### Selecting a crystal by band gap from crystals that contain selenium

We search 13 crystals that contain selenium for a band gap of 0.38 eV, within 0.06 eV, running LDA in VASP on a single candidate at each step. For each candidate, earlier calculations supply the formation energy, shown in the table that follows.

| candidate | formation energy (eV/atom) |
|---|---|
| Zn2Cd2TeSe3 (R3m) | -0.4704 |
| ZnHg3Se2S2 (P3m1) | -0.3081 |
| Pb2SeS (P-1) | -0.5660 |
| Bi2SbSe3 (P-3m1) | -0.1651 |
| Li4TeSeO6 (P1) | -1.8364 |
| Cd3TeSeS (Imm2) | -0.4994 |
| HgSe (rock salt) | -0.1227 |
| Zn2HgSeS2 (Cm) | -0.6072 |
| Zn2GeSe2S2 (P-42m) | -0.5677 |
| SrTiSeO2 (Pmm2) | -2.6145 |
| Cs2Zn3SeN2 (P6/mmm) | -0.2603 |
| Sn2Se3S (P3m1) | -0.3872 |
| Lu2ScGaSe6 (P-6m2) | -1.2819 |

Among crystals that contain selenium, a higher formation energy mostly goes with a smaller band gap, according to earlier results. The search uses this to choose among the candidates.

For the first candidate, Zn2HgSeS2, the calculation yields a band gap of 0.70 eV. To bring the result down toward the target, we choose a higher formation energy: ZnHg3Se2S2 with -0.3081 eV/atom, giving 0.00 eV. A straight line through the last two results puts the target at a formation energy of about -0.4705 eV/atom. Of the remaining candidates, Zn2Cd2TeSe3 comes nearest (-0.4704 eV/atom) and gives 0.00 eV. Too low, so we turn to Zn2GeSe2S2, whose formation energy of -0.5677 eV/atom is lower. It gives 1.51 eV. Too high, so we turn to Cd3TeSeS, whose formation energy of -0.4994 eV/atom is higher. It gives 0.39 eV. The search therefore ends with this crystal as the one sought.